**Required strain along [100] under uniaxial stress for a target volume per atom in GaInSe2 (I4/mcm)**

This memo tracks a search on GaInSe2 (I4/mcm). The strain along [100] under uniaxial stress is varied until the volume per atom is 23.59 Å³ within 0.02 Å³. All runs use LDA in Quantum ESPRESSO. The run grid is fixed at 0, +0.8, +1.6 and +2.4 %. Points between these settings cannot be run.

The first run is at 0 %. It gives 23.50 Å³. It is known that stretching a crystal usually gives it more volume. The value is too low, so +0.8 % is the next setting. It gives 23.60 Å³. This falls within the tolerance, and the search is done. Between the runs, the interpolated setting for 23.59 Å³ is about +0.720 %.